This page records a search for the share of Se replaced by S that brings the lattice parameter b of GeSnSe4 (single layer) to 6.11 Å (tolerance 0.01 Å), using PBEsol as implemented in GPAW. The available settings are limited to 0, 25, 62.5, 87.5 and 100 %.

The value obtained at 62.5 %, the starting point, is 6.21 Å. This is above the target. Since a single run does not show which direction to take, a second run is made at 87.5 %, giving 6.15 Å. Since the last change was in the correct direction but insufficient, 100 % is tried next and yields 6.11 Å. The tolerance is satisfied with this run, which concludes the search after three runs.